I wanted to find out which of 14 crystals of space group R3m had a volume per atom of 21.23 Å³, within 0.80 Å³. The candidates were calculated one at a time with vdW-DF-cx in SIESTA 5.4.2. The mean atomic mass of each candidate was already known and is listed in the following table.

```
candidate    mean atomic mass (u)
Mg2Hg3Te4Se                 124.0
ScSbO3                       42.9
LiAlSe2                      48.0
BeSiP2                       24.8
MgZn4Se2S3                   54.0
AlAgNCl                      46.1
RbGeI3                      107.8
Mg2Zn5O7                     34.8
AlInSbN                      69.4
In4SnC2                      86.0
Zn5Cd2O7                     47.4
In4SbAs2P                    95.2
Ga2Ge3Te6                   102.1
InSe                         96.9
```

The choice was guided by earlier results for crystals of space group R3m, in which a higher mean atomic mass was mostly found together with a larger volume per atom.

1. First, Mg2Zn5O7 was calculated, giving a volume per atom of 12.04 Å³.
2. Because the result was too low, the search turned to a higher mean atomic mass. AlInSbN, with a mean atomic mass of 69.4 u, gave 21.95 Å³.

Since this was close enough to 21.23 Å³, this crystal was the one looked for and the search ended after two runs.